### Screening of crystals that contain potassium for a target mean nearest-neighbour distance

Using GPAW and PBE, the mean nearest-neighbour distance of 14 crystals that contain potassium is calculated one candidate at a time until a value of 3.227 Å within 0.040 Å is found.

Values of mean atomic mass, already known, are tabulated for the candidates below.

| candidate | structure | mean atomic mass (u) |
|---|---|---|
| KTiS2 | R-3m | 38 |
| K3NaSe2 | P-4m2 | 50 |
| K4HgP2 | R-3m | 60 |
| KHgBr3 | R3c | 96 |
| K2AlAuI6 | P4/mmm | 106 |
| KScHf2O6 | P4/mmm | 54 |
| Rb2K2Se3S3 | Cm | 58 |
| KAuF4 | I4/mcm | 52 |
| KLaBr3Cl | R3m | 76 |
| K2HCl | P4/mbm | 29 |
| KH3F4 | R-3c | 15 |
| KLiHI | P4mm | 43 |
| K2ReI3Cl3 | Fmm2 | 83 |
| KLaTi2O6 | P4/mmm | 37 |

The choice is guided by earlier results for crystals that contain potassium, in which a higher mean atomic mass mostly came with a larger mean nearest-neighbour distance. For K2HCl, the first candidate, a mean nearest-neighbour distance of 2.893 Å is obtained. As the last value lies below the target, K3NaSe2, with a higher mean atomic mass of 50 u, follows. It yields 3.245 Å. The target of 3.227 Å is met, so this is the crystal that was looked for.